Our goal here is a density of 4.521 g/cm³ for Mg2Cd4Se3S3 (P3m1), within 0.030 g/cm³. We vary the pressure and calculate each setting with r2SCAN in VASP 6.6.1. The settings we can actually compute are 0, 2, 4, 6 and 8 GPa, and that is the full list.

At 6 GPa, our first calculation gives 4.792 g/cm³. Right now we are too high. Here the physics helps: pressure raises the density. That points us to 2 GPa, which gives 4.534 g/cm³. That is within the tolerance, so we stop here after two runs.